This page records a search among 12 crystals that contain zirconium for a Young's modulus of 320 GPa, with a tolerance of 9 GPa. Each candidate is calculated in turn with PET-MAD-S 1.6 in UPET 0.3.1.

From previous calculations, the formation energy of each candidate is as follows.

```
candidate     structure  formation energy (eV/atom)
Zr2Ti2CN3          R-3m                      -1.726
ZrAlAu             Imma                      -0.631
ZrHfN2              R3m                      -1.656
ZrHfCN            P-6m2                      -1.418
ZrHfSiGe         Pmn2_1                      -0.844
Zr2TaNb2N5          R3m                      -1.457
Zr2HfTiSi8           Cm                      -0.593
ZrHfB2           Pmc2_1                      -0.850
ZrTaN2            P-6m2                      -1.644
Zr3HfN4            R-3m                      -1.966
ZrTiTa2Si3Ge         Pm                      -0.387
LiZrPb2          P4/nmm                      -0.240
```

Among crystals that contain zirconium, a higher formation energy has mostly gone with a lower Young's modulus in earlier results. We use this to choose the next candidate.

A first calculation, for ZrTaN2, yields a Young's modulus of 438 GPa. Since the value is too high, a crystal with a higher formation energy comes next. That is ZrHfB2, at -0.850 eV/atom, and it yields 313 GPa. That makes this the crystal we were after, and the search is complete.